Transverse strain of Ba2HfPbO6 (P4/mmm) as a function of strain along [001] under uniaxial stress

At which strain along [001] under uniaxial stress does the transverse strain of Ba2HfPbO6 (P4/mmm) come to 0.431 %, within 0.050 %? Runs with PBE in the unnamed code were made to find out. Only the settings -2.4, -1.2, +1.2 and +2.4 % were available for the runs.

The search began at +1.2 %, which gave -0.248 %. Because a crystal that is stretched in one direction usually shrinks across it and the value so far was too low, the setting -2.4 % was tried next. It gave 0.535 %. The results at -2.4 % and +1.2 % bracketed the target. A run at -1.2 %, between them, gave 0.261 %. Neither -2.4 % nor -1.2 %, adjacent among the available settings, gave a result within the tolerance, although 0.431 % lay between their results. Interpolating linearly between the two suggested about -1.9 %. The better result came from -2.4 %, with 0.535 %.